Which of 17 films with (001) faces that contain copper gives a surface energy of 1.61 J/m²? We accept results within 0.06 J/m². Calculations use EAM in LAMMPS 22 Jul 2025, one candidate at a time.

For each candidate, the mean nearest-neighbour distance is known from earlier calculations. The table lists these values.

| candidate | crystal structure | film | mean nearest-neighbour distance (Å) |
|---|---|---|---|
| TiCu(001) | P4/nmm | 5.8 Å | 2.592 |
| Co2Cu(001) | P2/m | 6.2 Å | 2.484 |
| Al2Cu(001) | Immm | 16.6 Å | 2.610 |
| Cu5Au(001) | P2/m | 12.8 Å | 2.554 |
| Al2CuAg2(001) | C2/m | 4.6 Å | 2.716 |
| Ni2Cu3(001) | C2/m | 7.9 Å | 2.486 |
| Cu3Au2(001) | C2/m | 16.7 Å | 2.568 |
| AlCu(001) | Pmmn | 15.5 Å | 2.512 |
| Ti2AlCu(001) | P2_1/m | 22.5 Å | 2.662 |
| Cu(001) | fcc | 10.7 Å | 2.543 |
| Al4Cu(001) | Immm | 7.0 Å | 2.664 |
| Ni3CuPt2(001) | P2/m | 6.2 Å | 2.494 |
| AlCu3(001) | Pmmn | 9.0 Å | 2.507 |
| Co2Ni2Cu(001) | Immm | 6.2 Å | 2.478 |
| CuAg(001) | P4/nmm | 14.3 Å | 2.605 |
| Al2Cu3(001) | C2/m | 8.5 Å | 2.510 |
| NiCu2(001) | Immm | 11.2 Å | 2.505 |

In earlier results for films with (001) faces that contain copper, candidates whose mean nearest-neighbour distance is larger mostly have a surface energy that is lower. We rely on this when choosing.

1. First up is CuAg(001), with a surface energy of 0.94 J/m².
2. Below target. The next choice is AlCu(001), with a smaller mean nearest-neighbour distance of 2.512 Å. Its result is 1.19 J/m².
3. Too low. We move to a smaller mean nearest-neighbour distance and try Co2Ni2Cu(001) (2.478 Å). The result is 2.29 J/m².
4. The last two results suggest, by a straight line, a mean nearest-neighbour distance of about 2.499 Å. Among those left, Ni3CuPt2(001) is nearest with 2.494 Å. It yields 2.56 J/m².
5. With Ni3CuPt2(001), the value moved away from the target. This shows that the mean nearest-neighbour distance is only a rough guide. Since the value is too high, we look for a larger mean nearest-neighbour distance. Al2Cu3(001) has 2.510 Å. It gives 1.56 J/m².

We have our crystal. Al2Cu3(001) yields 1.56 J/m², within range of 1.61 J/m², after five runs.